# Finding the biaxial strain in the (0001) plane that gives Si7Ge (R3m) a chosen volume per atom

At which biaxial strain in the (0001) plane does the volume per atom of Si7Ge (R3m) reach 20.3 Å³, to within 0.1 Å³? Calculations with PET-OMat-S in UPET are used to find out. Only the settings -1.6, -0.8, 0, +0.8 and +1.6 % are available for calculation.

At −0.8 %, the starting point, the result is 20.5 Å³. So far the result is too high. Given that stretching a crystal usually gives it more volume, the setting on the side indicated is −1.6 %, and it yields 20.2 Å³. The value lies inside the tolerance, so the search finishes with two runs. Between the runs, the value should equal 20.3 Å³ exactly at about −1.333 %, by interpolation.